# Finding the thickness of a film with (110) faces that gives Li3As (Fm-3m) the wanted ionisation energy

For Li3As (Fm-3m), we look for the thickness of a film with (110) faces at which the ionisation energy comes to 3.951 eV, allowing 0.009 eV either way. We use PBE+D3(BJ) in VASP 6.6.1 for each calculation. Before these calculations, the crystal structures had been relaxed with a different method, PBE. We can only run the calculations at the following settings: 6.5, 10.8, 15.2 and 19.5 Å. Values in between are not available.

Our first run is at 19.5 Å. It gives 3.934 eV. Here is what we know so far: the first run used the end of the range, and its value is too low. The remaining settings all lie on one side of it. Trying 15.2 Å next, we get 3.956 eV. This result is within the tolerance, and we are done after two runs.